**Step by step: choosing the share of Br replaced by Cl for a wanted density in CsRbSnBr6 (F-43m)**

Using PBE in GPAW, we will search for the share of Br replaced by Cl at which the density of CsRbSnBr6 (F-43m) comes to 3.17 g/cm³, allowing a deviation of 0.03 g/cm³. Keep in mind that runs can only be done at the following settings: 0, 33.3, 66.7, 83.3 and 100 %.

Our first try is at 0 %, and it gives 3.94 g/cm³. Because we started at an extreme setting and the result was too high, there is only one direction left to go. Next comes 66.7 %, which gives 3.40 g/cm³. A straight line through the last two runs reaches the target at about 95 %. The nearest available setting is 100 %, which gives 3.10 g/cm³. The target lies between the results at 66.7 % and 100 %, so the next run is at 83.3 %, between the two. It gives 3.25 g/cm³. The search ends without a match. The target of 3.17 g/cm³ lies between the results for 83.3 % and 100 %, which are neighbouring settings, but neither result is within the tolerance. The closer one is 100 %, with 3.10 g/cm³. A straight line between the two results reaches the target at about 92 %.